### Finding a crystal with a given Young's modulus among crystals that contain yttrium

Here the question is which of 10 crystals that contain yttrium reaches a Young's modulus of 210.07 GPa, give or take 6.00 GPa. The Young's modulus is computed for one candidate at a time, with MACE-MPA-0 in MACE 0.3.16. The volume per atom of each candidate is known from earlier calculations and is listed in the table below.

```
candidate      structure  volume per atom (Å³)
Y2AlInN4           P-4m2                 15.02
YCoIr4              Cmmm                 16.74
Y3Sc4InN8             Pm                 12.94
LuYAl2O6           Fm-3m                 10.00
LaY3Ta2Nb2O16         C2                 13.10
LuY2N3             P-3m1                 14.38
YSc2BiO6           P-6m2                 14.37
YNbBe2Si2          P-3m1                 14.91
Y2Sc4AlInN8         Fmmm                 12.15
YSc4In3N8             Pm                 12.44
```

For crystals that contain yttrium, earlier results suggest that the Young's modulus is mostly lower where the volume per atom is larger. We use this as a guide. Starting with LuY2N3, we obtain 295.05 GPa. Because the last result is too high, the next choice is YCoIr4, a crystal with a larger volume per atom (16.74 Å³). It gives 207.62 GPa. This matches the target of 210.07 GPa within the tolerance, so this crystal is the one we were looking for, found after two runs.